Band gap across crystals of four elements: finding a match to the target

The question is which of 15 crystals of four elements has a band gap of 1.70 eV, within 0.10 eV. The band gap is calculated for one candidate at a time with PBE in CP2K. The table below lists the formation energy for each candidate, taken from earlier calculations.

| candidate | structure | formation energy (eV/atom) |
|---|---|---|
| CaZrPd2Sn2 | R3m | -0.62 |
| VWCO | R3m | -0.71 |
| Hf2Si3GeN8 | Pm | -0.91 |
| Si4SnPbC4 | Imm2 | 0.30 |
| YScAl2O6 | P-3m1 | -3.22 |
| Lu2Si3N4O3 | P-42_1m | -2.04 |
| HfTi2GeO8 | Pm | -2.74 |
| TiSiPb2O6 | P4/mmm | -2.05 |
| Zr2HfNbO8 | I-42m | -3.15 |
| SnPbSeS | P4/mmm | -0.50 |
| Li2Nb2PbO7 | I4/mmm | -2.30 |
| Sc8GaInN10 | P-1 | -1.48 |
| TiGaInAs3 | P3m1 | -0.22 |
| K2TaNbO6 | Pm | -2.63 |
| LuYSc2O6 | P4/mmm | -3.00 |

In earlier results for crystals of four elements, those with a higher formation energy have mostly had a smaller band gap, and this guides the choice here. The search begins with Si4SnPbC4, for which the band gap is 0.00 eV. The result is too low, so a crystal whose formation energy is lower comes next. That is Sc8GaInN10 (-1.48 eV/atom), which gives 0.61 eV. The value falls short, so the next choice is Li2Nb2PbO7, whose formation energy of -2.30 eV/atom is lower. Its result is 1.46 eV. Drawing a straight line through the two most recent results suggests a formation energy near -2.53 eV/atom, so the next candidate is K2TaNbO6, with -2.63 eV/atom, which yields 1.99 eV. Going by the results so far and the rule that guided the search, the crystal we want should have a formation energy somewhere between -2.63 eV/atom and -2.30 eV/atom, but none of the candidates still untried falls in that range. The closest result came from Li2Nb2PbO7, at 1.46 eV, so this is where the search ends after four runs.